### Which of the films that contain iron meets the density of states near the Fermi level requirement

The task is to find which of 10 films that contain iron has a density of states near the Fermi level of 1.049 states/eV per atom, within 0.010 states/eV per atom. We calculate the density of states near the Fermi level one candidate at a time with LDA in VASP 6.6.1.

We already know the mean nearest-neighbour distance of each candidate from earlier calculations, listed here.

```
candidate         crystal structure                     film  mean nearest-neighbour distance (Å)
TiFeCoRe(110)                  P4mm                    4.2 Å                               2.3800
Fe2Co3Pt(110)                     –  12 Å, Pt at the surface                               2.3650
FeNi2Cu(001)                      –   8 Å, Fe at the surface                               2.3588
Fe2CoNiB2(110)                 Fmm2                    3.5 Å                               1.9502
Li3AlFeCoO6(010)                  –   8 Å, Fe at the surface                               1.8851
Fe2CoNi2Rh(100)                   –  12 Å, Rh at the surface                               2.4013
Fe2CoNi(110)                   Pmmm                    3.9 Å                               2.3184
FeNi(0001)                        –   8 Å, Fe at the surface                               2.4116
FeCoRuSi(110)                 F-43m                    6.0 Å                               2.3979
Fe2Au3(111)                       –  12 Å, Fe at the surface                               2.6653
```

For films that contain iron, earlier results link a larger mean nearest-neighbour distance to a higher density of states near the Fermi level in most cases, and the search follows this trend.

1. The first candidate is FeNi(0001), with a density of states near the Fermi level of 1.194 states/eV per atom.
2. Too high. The next choice is Fe2CoNi(110), with a smaller mean nearest-neighbour distance of 2.3184 Å, and it returns 1.055 states/eV per atom.

This crystal satisfies the target of 1.049 states/eV per atom within the tolerance, and the search closes after two runs.